**MoTe2 (P6_3/mmc): the uniaxial strain along z required for a prescribed volume per atom**

For MoTe2 (P6_3/mmc), we searched for the uniaxial strain along z yielding a volume per atom of 21.99 Å³ within 0.03 Å³, with each run calculated at the PBEsol level in the unnamed code. Runs can be carried out only at -3, -2.4, -1.8, -1.2 and 0 %, with no intermediate settings.

A first calculation at 0 % gives a value of 22.69 Å³. It is known that stretching a crystal usually gives it more volume. As the value reached so far is too high, the search moves to the side this points to, where −1.8 % gives 22.28 Å³. According to a linear estimate from the last two runs, the target is reached at about −3.07 %. At −3 %, the closest available setting, we find 22.01 Å³. The value is within the tolerance, which ends the search.